The search concerned MgIn2 (I4/mmm): at which strain along [110] under uniaxial stress would its mean nearest-neighbour distance be 3.055 Å, within 0.003 Å? It was carried out with LDA in GPAW 26.7.0. No settings other than 0, +1.5, +3 and +4.5 % could be used for the runs.

The search began at 0 %, where the value came out at 3.095 Å. The first run used the extreme setting at one end of the available range, and its value was already too high. Only settings on one side of it could therefore bring the value down, and the next run used +3 %, which gave 3.055 Å. It fell within the tolerance, so the search stopped at this point.